Finding the biaxial strain in the (100) plane that gives Pb6SeS5 (C2/m) a chosen in-plane stress

We want the in-plane stress of Pb6SeS5 (C2/m) to come to -3.8 GPa, within 0.3 GPa, and ask which biaxial strain in the (100) plane achieves this. The answer comes from PBEsol calculations in VASP. Only the settings -3, -1.5, +1.5 and +3 % are open to calculation, and no values in between can be tried.

The search opens with a run at +1.5 %, which gives 1.5 GPa. So far the value is too high. Physics gives a clear hint here: more stretching needs more tensile stress. Following that hint, we move to -3 % and obtain -3.7 GPa. The search is finished, since this value is close enough to -3.8 GPa. It took two runs.